For Na2PtH4 (I4/mmm), find the biaxial strain in the (001) plane that gives a band gap of 2.601 eV, to within 0.007 eV. You compute each setting with r2SCAN in VASP 6.6.1. Only the settings -1, 0, +1 and +2 % are available for runs.

Run one uses 0 % and returns 2.549 eV. Too low, and with only one point you cannot tell the direction. The next run, at +1 %, gives 2.585 eV. The result approaches the target without reaching it, so +2 % comes next and gives 2.622 eV. The target of 2.601 eV lies between the results for +1 % and +2 %, which are neighbours among the available settings. Neither result falls within the tolerance, so the search ends without a match. The closest is +1 % with 2.585 eV, and linear interpolation puts the target at about +1.4 %.